# Adjusting the pressure to obtain a given volume per atom in CoAs (Pnma)

I looked for the pressure at which the volume per atom of CoAs (Pnma) reaches 12.52 Å³, within 0.04 Å³, by calculating it with PBEsol in the unnamed code. Only -2, -1, 0, 0.3, 0.7, 1.5, 3, 5, 7.5 and 10 GPa can be used as settings.

The first run, at 0 GPa, gives 12.85 Å³. I found the value to be too high. As pressure lowers the volume per atom, the next setting to try was 0.3 GPa, and it gave 12.82 Å³. A linear estimate from the last two points gives about 3.30 GPa, so I chose the nearest available setting, 3 GPa. This yields 12.64 Å³. A straight line through the last two runs reaches the target at about 4.80 GPa. The nearest available setting is 5 GPa, which gives 12.51 Å³. The value is within the tolerance, so the search was complete after four runs.